At what pressure does the lattice parameter b of Ta2O5 (C2/c) reach 4.87 Å, to within 0.01 Å? In this example we answer that question with r2SCAN calculations in the unnamed code. Each calculation has to use one of the settings listed here: 0, 3, 6 and 9 GPa.

The first run, at 3 GPa, gives 4.83 Å. At the moment the value is too low. It helps to recall that pressure usually shortens the lattice parameters. Following this, we choose 0 GPa, and the result is 4.87 Å. This is near enough to 4.87 Å, so we stop after two runs.